The band gap of GeC (zinc blende) is to be brought to 1.066 eV, within 0.030 eV, by adjusting the biaxial strain in the (001) plane. Each setting is calculated with LDA using Elk 10.4.9. The structures used had previously been relaxed with PBEsol. Calculations are available only at the following settings: 0, +1, +2 and +3 %.

The search begins at 0 %, which gives 1.589 eV. With the first value too high at an end of the available range, all remaining settings lie on one side of it. Next comes +1 %, at which the result is 1.404 eV. On a straight line through the two latest runs, the target falls at about +2.8 %. At +3 %, the nearest setting, the value is 1.068 eV. That is close enough to 1.066 eV, and no further runs are made. In total three runs were needed.